The question here is at which share of Sb replaced by P the density of GaIn3Sb4 (Amm2) comes within 0.05 g/cm³ of 5.05 g/cm³. I answered it with MACE-MPA-0 calculations in MACE. The answer has to come from runs at 0, 25, 50, 75 and 100 %, as I cannot run at any other setting.

My first run was at 100 %, and the result is 4.42 g/cm³. At the extreme setting used first, the result was too low. I therefore turned to the remaining side and ran 50 %, which gives 5.03 g/cm³. This is within the tolerance, so I ended the search here.